Here I look among 8 crystals of two elements for one with a Debye temperature of 1101 K within 30 K, calculating each candidate in turn with PBEsol in VASP. The table lists the mean atomic mass, which I already have for all candidates.

```
candidate         mean atomic mass (u)
ZnTe (R3m)                          96
TiB (rock salt)                     29
ScS (NiAs type)                     39
Si3N4 (Fd-3m)                       20
CuIr (WC type)                     128
CO2 (P4_32_12)                      15
Si3Sn (Fmm2)                        51
CuBr (rock salt)                    72
```

I choose using a trend from earlier results for crystals of two elements: where the mean atomic mass is higher, the Debye temperature is mostly lower.

The first candidate is CuBr. Its Debye temperature is 199 K. Since that falls short, I pick CO2, with the lower mean atomic mass of 15 u. Its result is 1086 K. The result is within the tolerance, so this is the crystal I wanted.